We look among 11 aluminium-doped crystals that contain gallium for one with a change in volume per atom of 0.20 %, within 0.05 %. The candidates are calculated one after the other with PBEsol, using VASP 6.6.1. The following table shows the distance to the site's neighbours of the candidates, as found in earlier calculations.

| candidate | crystal structure | defect | mean distance to neighbours (Å) |
|---|---|---|---|
| Ga2InCuO4 | P-6m2 | Al-doped, cell of 32 atoms | 1.938 |
| GaInO3 | R3c | Al-doped, cell of 40 atoms | 1.959 |
| Sc2Ga3InN6 | Pm | Al-doped, cell of 24 atoms | 2.105 |
| Zn2GaCuS4 | I-42m | Al-doped, cell of 32 atoms | 2.269 |
| Ga2CuSiN4 | P-6m2 | Al-doped, cell of 32 atoms | 1.985 |
| ScGaIn2O6 | R3 | Al-doped, cell of 40 atoms | 1.960 |
| Ga4AsN3 | P-43m | Al-doped, cell of 32 atoms | 2.035 |
| Ga4InSb5 | Cm | Al-doped, cell of 30 atoms | 2.671 |
| Ta3BeGa | Cmmm | Al-doped, cell of 30 atoms | 2.660 |
| Ga2B3N5 | Cm | Al-doped, cell of 30 atoms | 1.848 |
| Ga2InN3 | Cmc2_1 | Al-doped, cell of 24 atoms | 1.933 |

The choice is guided by earlier results for aluminium-doped crystals that contain gallium, in which those with a larger distance to the site's neighbours mostly have a larger change in volume per atom as well.

We start with Al-doped Ga4AsN3. Its change in volume per atom is -0.38 %.

That is too low, so the next candidate is a crystal with a larger distance to the site's neighbours: Al-doped Sc2Ga3InN6, whose distance to the site's neighbours is 2.105 Å. It gives -0.91 %.

Contrary to the rule of thumb, Al-doped Sc2Ga3InN6 takes us further from the target. Clearly distance to the site's neighbours is not the only factor, and we continue. Since the value falls short of the target, the next candidate should have a larger distance to the site's neighbours. This is Al-doped Zn2GaCuS4, at 2.269 Å, which yields -0.08 %.

The result is below the target. We therefore move to a larger distance to the site's neighbours and take Al-doped Ta3BeGa (2.660 Å), which gives 0.18 %.

Since this agrees with 0.20 %, the crystal sought has been found, after four runs.